### Search for a target longitudinal speed of sound among crystals that contain sulfur

Out of 13 crystals that contain sulfur, the search looks for one with a longitudinal speed of sound of 3.375 km/s ± 0.100 km/s. Each candidate is calculated in turn with PBEsol in CP2K.

For reference, the mean nearest-neighbour distances of the candidates, taken from earlier calculations, are as follows.

| candidate | structure | mean nearest-neighbour distance (Å) |
|---|---|---|
| CdCuAgSiS4 | I-4 | 2.266 |
| Pb4Te2SeS | Pmmm | 3.147 |
| RbYS2 | R-3m | 2.885 |
| Cd3TeSeS | P3m1 | 2.632 |
| HfTiSi2S8 | I-4m2 | 2.194 |
| InTlSeS | R3m | 2.821 |
| CdS | wurtzite | 2.534 |
| TiSiS4 | I4_1/amd | 2.183 |
| GeSnS2 | P4/mmm | 2.806 |
| ZrSO | P2_13 | 2.252 |
| CoS | rock salt | 2.304 |
| GeS | R3m | 2.586 |
| FeS2 | Pnnm | 2.204 |

Earlier results for crystals that contain sulfur show that those with a larger mean nearest-neighbour distance mostly have a lower longitudinal speed of sound. This guides the choice of the next candidate.

The first calculation, for ZrSO, yields 6.602 km/s. To bring the result down, a crystal with a larger mean nearest-neighbour distance is chosen, namely RbYS2 at 2.885 Å, and it yields 4.820 km/s. The value is above the target. Next comes a crystal with a larger mean nearest-neighbour distance: Pb4Te2SeS, at 3.147 Å. Its result is 3.287 km/s. The search therefore ends with this crystal, having required three runs in total.